## Setting pressure to reach a given maximum zone-centre phonon frequency without LO shift in HfO2 (P4_2/nmc)

HfO2 (P4_2/nmc): vary pressure until the maximum zone-centre phonon frequency without LO shift is 688 cm⁻¹ (tolerance 1 cm⁻¹). Calculated with r2SCAN using VASP. Runs are available only at 0, 2.5, 5 and 7.5 GPa.

At 5 GPa: 702 cm⁻¹. Above target, direction unknown from one point. Second run at 2.5 GPa gives 695 cm⁻¹. A line through the last two results gives about 0.0 GPa. Nearest setting is 0 GPa, result 688 cm⁻¹. This is within the tolerance around the target of 688 cm⁻¹, so the search ends here after three runs.

Table of runs, in the sequence in which they were carried out:

```
pressure (GPa)  max. phonon at Γ, no LO shift (cm⁻¹)
5                                                702
2.5                                              695
0                                                688
```